## Screening of crystals of the CsCl type that contain magnesium for a target bulk modulus

Which of 9 crystals of the CsCl type that contain magnesium has a bulk modulus of 46 GPa, within 2 GPa? Candidates are calculated one after another with PET-OMAD-S, run in UPET 0.3.1. Values of mean nearest-neighbour distance from earlier calculations are given for each candidate in the table below.

```
candidate  mean nearest-neighbour distance (Å)
MgZr                                    3.0156
LiMg                                    2.9518
MgRh                                    2.6685
YMg                                     3.2542
MgAu                                    2.8182
SrMg                                    3.5719
MgAg                                    2.8409
MgSc                                    3.0850
LuMg                                    3.1726
```

Previous results for crystals of the CsCl type that contain magnesium indicate that a larger mean nearest-neighbour distance mostly comes with a lower bulk modulus. Candidates were chosen with this in mind.

For YMg, taken first, the bulk modulus is 41 GPa.

To bring the result up, MgSc is calculated next, with a smaller mean nearest-neighbour distance of 3.0850 Å. It gives 47 GPa.

This crystal is the one sought, and the search ends.